## Search over thickness of a film with (110) faces for a given band gap of AlAs (zinc blende)

For AlAs (zinc blende), the thickness of a film with (110) faces is varied until the band gap is within 0.02 eV of 0.73 eV. The runs use WC in SIESTA 5.4.2. The crystal structures were relaxed with PBEsol before these calculations. Only the following settings can be computed: 6, 10, 14.1 and 18.1 Å.

The initial run is at 6 Å. It gives 0.22 eV. Starting from an extreme setting gave a value that is too low. That leaves settings on one side only, and the next run, with 10 Å, gives 0.72 eV. This meets the target within the tolerance. The search ends after two runs.